## Finding a crystal with a chosen band gap among crystals of space group P6_3/mmc

In this example we had 9 crystals of space group P6_3/mmc and wanted to find one with a band gap of 0.5 eV, within 0.1 eV. We calculated the band gap with r2SCAN+D3(BJ) in VASP, one candidate at a time. The structures used here came from an earlier relaxation with PBE+D3(BJ). We already had the mean atomic mass of all candidates, as shown in the table below.

| candidate | mean atomic mass (u) |
|---|---|
| Mg2BiTe2 | 103 |
| InTe | 121 |
| GaSe | 74 |
| GaTe | 99 |
| LaBr2 | 100 |
| Mg2SbTe2 | 85 |
| GaCuO2 | 41 |
| BiI | 168 |
| GaS | 51 |

Among crystals of space group P6_3/mmc, a higher mean atomic mass had mostly gone together with a smaller band gap in earlier results. This pattern helped us decide which candidate to try.

We began with GaSe and obtained a band gap of 1.3 eV.

The last value was too high, so we looked for a higher mean atomic mass. With 121 u, InTe fit, and it gave 0.5 eV.

Its result fell within the tolerance of the target, and we ended the search after two runs.